## Matching a set effective hole mass for Hf2SiGeO8 (Cmm2) by varying the shear strain between [001] and [100]

To find the shear strain between [001] and [100] giving Hf2SiGeO8 (Cmm2) an effective hole mass of 2.289 mₑ (tolerance 0.050 mₑ), a series of GLLB-SC calculations was carried out in GPAW. The geometries come from an earlier relaxation with r2SCAN. Calculations are available only at 0, +1.8, +3.6 and +5.4 %.

Starting at 0 %, the result is 2.112 mₑ.

A value below the target from the first run, taken at an end of the range, leaves only one direction open. Next in that direction is +1.8 %, with a result of 2.261 mₑ. This meets the target within the tolerance, so the search is complete after two runs.